We want to find the strain along [110] under uniaxial stress at which the mean nearest-neighbour distance of Ba2ZrSnO6 (P4/mmm) reaches 2.247 Å, within 0.001 Å. We answer this with calculations using PBEsol in VASP 6.6.1. The runs are limited to -2, -1, 0, +1 and +2 %.

At −1 %, the first run gives 2.238 Å. The result was too low, so the setting had to change. From physics, stretching a crystal usually moves its atoms apart. This points to +1 %, which gave 2.249 Å. The target lies between the results at −1 % and +1 %. So the next run is at 0 %, between the two. It gives 2.247 Å. This is within the tolerance, and the search is finished.

Table of all runs, in the order they were carried out:

| strain (%) | mean nearest-neighbour distance (Å) |
|---|---|
| −1 | 2.238 |
| 1 | 2.249 |
| 0 | 2.247 |